At which pressure does the density of Rb2S (antifluorite) reach 3.2 g/cm³, within 0.1 g/cm³? We answer this with PBE calculations in VASP. The calculations can be set up for the following settings and no others: 0, 1.5, 3 and 6 GPa.

Starting at 0 GPa gives 2.8 g/cm³. So far the result is too low. We know that pressure raises the density. This points to 1.5 GPa as the next setting, which gives 3.0 g/cm³. From the last two runs, a linear estimate gives roughly 3.0 GPa. The nearest setting is 3 GPa, with a result of 3.2 g/cm³. The deviation from the target of 3.2 g/cm³ is within the tolerance, so no further runs are needed.